At which strain along [100] under uniaxial stress does the volume per atom of SrTiO3 (Imma) reach 12.17 Å³, within 0.01 Å³? We answer this with CHGNet 0.3.0 calculations in the chgnet package. The calculations can be run at -1.5, -1, -0.5 and 0 % and at no other settings.

We start at 0 % and obtain 12.26 Å³.

The value so far is too high. Since stretching a crystal usually gives it more volume, the next setting is −1 %, which gives 12.20 Å³.

The last two runs, joined by a straight line, point to about −1.50 %. The closest setting we can use is −1.5 %, giving 12.17 Å³.

This matches the target of 12.17 Å³ within tolerance. The search stops after three runs.